Search for the pressure that brings the mean nearest-neighbour distance of AlGaIn2Se6 (P-6m2) to 2.5482 Å, within 0.0010 Å, using PBEsol calculations in Quantum ESPRESSO 7.5. We are restricted to 0, 0.5, 1 and 1.5 GPa. Any other setting cannot be run.

Run 1, at 0 GPa, gives 2.5652 Å. The result is too high, and pressure usually brings the atoms closer together. Moved to 0.5 GPa accordingly, which gives 2.5585 Å. The last two runs, joined by a straight line, meet the target at roughly 1.27 GPa. Using 1.5 GPa, the nearest available, gives 2.5452 Å. The target lies between the results at 0.5 GPa and 1.5 GPa, so next run at 1 GPa, between the two: 2.5519 Å. No setting meets the tolerance. 1 GPa and 1.5 GPa are neighbours and the target of 2.5482 Å lies between their results, but neither is close enough. Closest is 1.5 GPa, at 2.5452 Å. A straight line between the two reaches the target at about 1.28 GPa.